Runs with GFN1-xTB in tblite 0.8.0 are to find the pressure at which the density of states near the Fermi level of ZnW6SiSe6 (P-6) is 0.262 states/eV per atom, within 0.008 states/eV per atom. Only 0, 3, 6 and 9 GPa are available as settings.

At 0 GPa the result is 0.103 states/eV per atom. Too low at the first run, which used the outermost setting. The next run therefore uses 6 GPa and gives 0.237 states/eV per atom. Still short of the target. Continuing to 9 GPa gives 0.264 states/eV per atom. This lies within tolerance. No further runs are needed. By interpolation between runs, 0.262 states/eV per atom itself lies at about 8.78 GPa.